Calculations with PBEsol in Quantum ESPRESSO are used to find the biaxial strain in the (001) plane at which the density of PdPt3Mo2 (Pmm2) comes to 16.56 g/cm³, within 0.03 g/cm³. The available runs cover -1, 0, +1 and +2 % and nothing in between.

A first run at -1 % returns 16.79 g/cm³. The value so far is too high. Since stretching a crystal usually lowers its density, the next setting to try is +1 %, which gives 16.35 g/cm³. A linear estimate based on the last two runs lands at about 0.0 %, so the next run uses 0 %, the nearest available setting. It gives 16.57 g/cm³. With the target reached within the tolerance, no further runs are needed. In total the search took three runs.